The question is at which biaxial strain in the (0001) plane the density of CrFeO3 (R-3) comes to 5.28 g/cm³, within 0.01 g/cm³. The runs use PBE in the unnamed code. Only the settings -2, -1, 0, +1 and +2 % can be computed.

Start at 0 %. The run gives 5.17 g/cm³.

The value is too low. We know that stretching a crystal usually lowers its density. So we move to −2 %. The result is 5.28 g/cm³.

The target 5.28 g/cm³ is met within the tolerance. The search ends here.